Search over biaxial strain in the (001) plane for a target band gap in SiGe3O8 (P2)

The aim here is to find the biaxial strain in the (001) plane at which the band gap of SiGe3O8 (P2) reaches 3.19 eV within 0.02 eV, using r2SCAN calculations in GPAW 26.7.0. Runs are available at -1, -0.5, 0, +0.5 and +1 % and at no other settings, which means the setting in question can only be one of these.

A first calculation at −1 % yields 3.49 eV.
With the first run placed at an extreme setting and its result too high, the remaining choices all lay on one side of it. The search therefore continued with 0 %, and the result there was 3.34 eV.
A straight line through the last two runs reaches the target at about +1.00 %, so the nearest available setting, +1 %, is taken next and gives 3.18 eV.
Since the value is within the tolerance, the search ends at this run, having used three runs in total.